## Finding the biaxial strain in the (0001) plane that gives Si3Ge3N8 (R3) a chosen band gap

The aim is to find the biaxial strain in the (0001) plane at which Si3Ge3N8 (R3) has a band gap of 2.403 eV, within 0.030 eV. The runs use PBEsol in Quantum ESPRESSO. The crystal structures had been relaxed with PBE before these calculations. Calculations are available only at 0, +0.75, +1.5 and +2.25 %.

The search starts at 0 %. This gives 2.804 eV. A result that is too high at an extreme setting leaves settings on one side only. The search therefore continued with +1.5 %. This run gave 2.408 eV. This is close enough to the target. The search took two runs in all.